This section asks which pressure gives Pd (fcc) a density of 12.425 g/cm³, within 0.020 g/cm³, and answers it with EAM calculations in LAMMPS. Calculations can be done at 0, 2.5, 5 and 7.5 GPa and at no other setting.

The first run, at 0 GPa, gives 12.008 g/cm³. It is known that pressure raises the density. With the current value too low, the search continues at 5 GPa, which yields 12.300 g/cm³.

A straight line through the two latest results crosses the target near 7.1 GPa. The closest available setting is 7.5 GPa, and it yields 12.436 g/cm³. The result lies close enough to 12.425 g/cm³, so the search stops after three runs.